The aim is to find the pressure that brings the band gap of Al3GaO6 (R3) to 5.269 eV, within a tolerance of 0.020 eV. The calculations are carried out with LDA in CP2K 2026.2. Calculations could be carried out only at the following settings: 0, 4, 8 and 12 GPa.

The initial run at 12 GPa returned 5.426 eV.

Because the first run was made at the extreme setting and its result was too high, the search can proceed in one direction only. The run at 8 GPa followed and gave 5.274 eV.

The target is thus met within the tolerance, and the search concludes.